## Searching crystals of space group I-4m2 that contain sulfur for a target elastic constant C11

Target: an elastic constant C11 of 99.1 GPa, within 1.0 GPa, among 13 crystals of space group I-4m2 that contain sulfur. Candidates are computed one by one using PET-OMat-S in UPET 0.3.1. Below are the mean nearest-neighbour distances of the candidates, as found in earlier calculations.

```
candidate   mean nearest-neighbour distance (Å)
Cd5Se2S3                                  2.609
Ti4CS                                     2.151
Y2MoGeS8                                  2.315
Zn2CdSe2S                                 2.472
Cd3SeS2                                   2.595
Mg2HgSe2S                                 2.562
Zn2CdSeS2                                 2.431
Mg5TeSe2S2                                2.564
Zn2HgS3                                   2.403
Zn5Te2S3                                  2.469
Mg3SeS2                                   2.494
MgHg4S5                                   2.559
Hg5Se3S2                                  2.653
```

Following earlier results for crystals of space group I-4m2 that contain sulfur, in which a larger mean nearest-neighbour distance mostly came with a lower elastic constant C11, the choice is made accordingly.

We start with Cd3SeS2, which gives 78.1 GPa. Too low. Next is MgHg4S5, with the smaller mean nearest-neighbour distance of 2.559 Å, giving 79.8 GPa. Since the value is too low, we pick Zn2CdSe2S with its smaller mean nearest-neighbour distance (2.472 Å) and obtain 91.5 GPa. By a straight line through the last two results, the target lies at a mean nearest-neighbour distance of about 2.415 Å. The closest remaining crystal, Zn2HgS3 (2.403 Å), gives 101.1 GPa. The last two results, joined by a straight line, suggest a mean nearest-neighbour distance of roughly 2.417 Å. The remaining candidate nearest to it, Zn2CdSeS2 at 2.431 Å, yields 99.2 GPa. That is within tolerance. This crystal is the one looked for, and the search ends.